A search among crystals that contain sulfur for a chosen density

We look among 11 crystals that contain sulfur for one with a density of 4.01 g/cm³, within 0.20 g/cm³. The density is calculated with revTPSS in VASP, one candidate after another.

The mean atomic mass of each candidate is already known and is listed in the table below.

```
candidate     structure  mean atomic mass (u)
In2CS              P3m1                 68.43
Cd4SeS3           Pm-3m                 78.10
PbSnS2           P4/mmm                 97.51
Zn2Hg2SnS5         Imm2                 81.09
Y2GaInS6          P-6m2                 55.47
NaLiS2         P6_3/mmc                 23.51
Ge4Se3S          P4/mmm                 69.94
BeS         zinc blende                 20.54
Ga2TeS2          I4_1md                 66.23
BeBi3PS4          P-43m                 88.35
Y2CdS4           spinel                 59.78
```

The search is guided by a trend seen in earlier results for crystals that contain sulfur, namely that those with a higher mean atomic mass mostly also have a higher density.

1. We begin with Ga2TeS2, whose density comes out at 4.28 g/cm³.
2. Since the value is too high, we choose Y2CdS4, which has a lower mean atomic mass of 59.78 u. The calculation yields 3.89 g/cm³.

This crystal therefore meets the target of 4.01 g/cm³ within the tolerance, and the search ends after two runs.